**Selecting from crystals that contain gallium on the basis of minimum optical phonon frequency**

Among 9 crystals that contain gallium, the aim is to find one with a minimum optical phonon frequency of 220 cm⁻¹, within 2 cm⁻¹, by calculating the minimum optical phonon frequency with PET-OMat-S in UPET for one candidate after another.

The table below summarises the bulk modulus of the candidates, known from earlier calculations.

```
candidate,structure,bulk modulus (GPa)
HfMn6Ga6,P6/mmm,109
Ga6AsN5,Cm,129
AlGa2In2P5,Imm2,70
GaAlN2,P4/mmm,212
YSc8AlGa2N12,C2/m,189
Ga3Ni9C,P4/mmm,182
Al3Ga3Sb4As2,Pmm2,51
SrAl2Ga2,C2/m,51
Ga2In2Sb3As,R3m,42
```

The choice is guided by earlier results for crystals that contain gallium: in these, a higher bulk modulus mostly comes with a higher minimum optical phonon frequency.

1. For SrAl2Ga2, the first candidate, the result is 54 cm⁻¹.
2. Too low a result calls for a higher bulk modulus, and GaAlN2, with 212 GPa, gives 220 cm⁻¹.

Since this is within the tolerance of the target value, this crystal is the one that was looked for, found after two runs.